The question is which biaxial strain in the (001) plane brings the density of W2Se3S (Pmn2_1) to 9.01 g/cm³, within 0.02 g/cm³. It is answered by MACE-MPA-0+D3(BJ) calculations carried out with MACE 0.3.16. Runs are available at -2.25, -1.5, -0.75 and 0 % and at no intermediate or further settings.

A first run at −1.5 % results in 8.97 g/cm³. It is known that stretching a crystal usually lowers its density. With the current value too low, this points to −2.25 % as the next setting. The run gave 9.08 g/cm³. Neither −2.25 % nor −1.5 % gives a result within the tolerance, although 9.01 g/cm³ lies between the two, and no setting lies between them. Of the two, −1.5 % is closer, with 8.97 g/cm³. A linear estimate puts the target at about −1.77 %.